The question addressed here is which of 11 crystals of space group P3m1 reaches a density of 11.096 g/cm³, allowing a deviation of 0.100 g/cm³. Candidates were calculated singly with SevenNet-0 in SevenNet 0.13.0. The following table gives the previously known mean atomic mass for every candidate.

| candidate | mean atomic mass (u) |
|---|---|
| Be7HgTe2S6 | 44.5 |
| Al5Ga3N8 | 28.5 |
| AlGa2Sb3 | 88.6 |
| PdPtBiI | 159.3 |
| Cd8Te4Se3S | 104.9 |
| Cd3Se2S | 87.9 |
| Al2GaP3 | 36.1 |
| ScAl4BN6 | 20.6 |
| Mn2HgTe2Se | 107.4 |
| ZnCdSeS | 72.2 |
| Zn2Hg2SeS3 | 88.4 |

For crystals of space group P3m1, earlier results indicate that the density is mostly higher where the mean atomic mass is higher. The choice of candidates follows this tendency.

The value obtained for Al5Ga3N8, the starting candidate, is 4.293 g/cm³. The next candidate is PdPtBiI, selected for its higher mean atomic mass of 159.3 u, since the previous value was too low. Its result is 11.119 g/cm³. The result falls within the tolerance, so this crystal is the one that was looked for, and the search ends after two runs.